**CoNi2PtSi4 (P2_1/m): strain normal to the plane controlled by biaxial strain in the (001) plane**

Which biaxial strain in the (001) plane gives CoNi2PtSi4 (P2_1/m) a strain normal to the plane of 1.5 %, to within 0.1 %? PBE runs in CP2K settle this. The accessible settings are limited to -1.6, -0.8, +0.8 and +1.6 %.

The search starts at -0.8 %, which gives 0.7 %.

The result so far is too low. As a crystal that is stretched in a plane usually gets thinner across it, the search moves to -1.6 %, which yields 1.4 %. This matches the target of 1.5 % within the tolerance, so the search ends after two runs.